Finding the biaxial strain in the (001) plane that gives Ge2N2O (Cmc2_1) the wanted band gap

I looked for the biaxial strain in the (001) plane at which Ge2N2O (Cmc2_1) has a band gap of 2.71 eV, allowing 0.01 eV either way, using PBE in VASP. For the structures themselves, I relied on an earlier relaxation with PBEsol. Please keep in mind that the runs are restricted to -0.5, 0, +0.5 and +1 %.

The first run, at +0.5 %, gave 2.76 eV. Since the value was too high and the direction was not yet known, I made a second run at 0 %, obtaining 2.81 eV. Drawing a straight line through the last two results, one arrives at about +1.00 %. The closest setting available is +1 %, and it gave 2.71 eV. As this is within the tolerance, no further runs were needed. The search took three runs in total.